We have 11 crystals that contain carbon and want the one whose effective hole mass is 0.558 mₑ, within 0.090 mₑ. Each candidate gets its own PBEsol calculation in GPAW, one after another. The crystal structures were relaxed beforehand with PBE, and these calculations start from those structures.

From earlier calculations we already know the band gap of each candidate, which is listed here:

| candidate | band gap (eV) |
|---|---|
| TiCO4 (I4_1/amd) | 2.00 |
| MgCO3 (R-3c) | 4.92 |
| Ti3CO8 (P3m1) | 2.49 |
| CdCO3 (R-3c) | 2.48 |
| Si2GeCO8 (P3) | 4.04 |
| ZrSi2C3 (P6_3mc) | 0.58 |
| GeSiC2 (P6_3mc) | 1.77 |
| Si2GeCO8 (C2) | 4.42 |
| HfSiC2 (P6_3mc) | 0.99 |
| HfTiSi8C10 (Cm) | 0.94 |
| SiPbC2 (P-4m2) | 0.91 |

For crystals that contain carbon, earlier results show that the band gap and the effective hole mass mostly rise together, with a larger band gap going along with a larger effective hole mass, and that guides the search.

The first candidate is HfSiC2, with an effective hole mass of 0.376 mₑ.

We're below the target, so we pick GeSiC2, whose band gap of 1.77 eV is larger. That gives 0.532 mₑ.

So this is the crystal we were looking for.